Finding a crystal with a chosen minimum direct gap among crystals that contain tellurium

The question is which of 15 crystals that contain tellurium has a minimum direct gap of 3.97 eV, within 0.10 eV. The minimum direct gap is calculated for one candidate at a time with HSE06@PBE in GPAW. Relaxation of the structures was done separately, with PBEsol. The following table lists each candidate with its mean atomic mass.

```
candidate	mean atomic mass (u)
Zn3TeSeS (Imm2)	72
CaTe (rock salt)	84
MgHgTe2 (R3m)	120
Cd6Te2SeS3 (Pmm2)	92
Pb7Te6Se (C2/m)	164
MgZnCd3Te5 (Cm)	106
NaInTe2 (I4/mcm)	98
Li12MoTeN8 (P-4m2)	19
AlInHgTe4 (I-4)	122
ZnCdTeSe (R3m)	96
ZnCd6Te6S (Cm)	110
Cd4HgTe5 (I-4)	129
Bi2Sb2Te3S3 (Cm)	114
Ca4TeSe3 (Cm)	66
BaSnTe2 (R-3m)	128
```

Earlier results for crystals that contain tellurium show a trend. Those with a higher mean atomic mass mostly have a smaller minimum direct gap. This guides the choice of candidate.

The search starts with Cd6Te2SeS3. The result is 1.30 eV.

The target is higher. Hence Li12MoTeN8 is tried, whose mean atomic mass is lower at 19 u. Its value is 3.93 eV.

This is the crystal sought. The search stops after two runs.